The question for Si2GeSn (R3m) is at which biaxial strain in the (10-10) plane its density reaches 4.24 g/cm³, within 0.02 g/cm³. We are answering it with PBE calculations in GPAW 26.7.0. The available settings are -3, -1.5, 0, +1.5 and +3 %, and nothing in between can be run.

We started at 0 % and got 4.14 g/cm³. So far the result is too low. Since stretching a crystal usually lowers its density, we moved to -1.5 % next, and that gave 4.23 g/cm³. We are now within the tolerance of the target, so no further runs are needed. In total the search took two runs.